At which biaxial strain in the (100) plane does ZrTiPb2O6 (P4mm) have a volume per atom of 13.385 Å³? A deviation of up to 0.030 Å³ is accepted. The search uses PET-MAD-S 1.6+D3(BJ) calculations run in UPET 0.3.1. Calculations can be performed at -3, -2, -1 and 0 % and at no other setting.

A first run at -2 % gives 13.203 Å³. The current value is too low. It is known that stretching a crystal usually gives it more volume. The next setting is chosen on that basis. The run uses -1 %. It gives 13.380 Å³. The condition is fulfilled. No further runs are needed.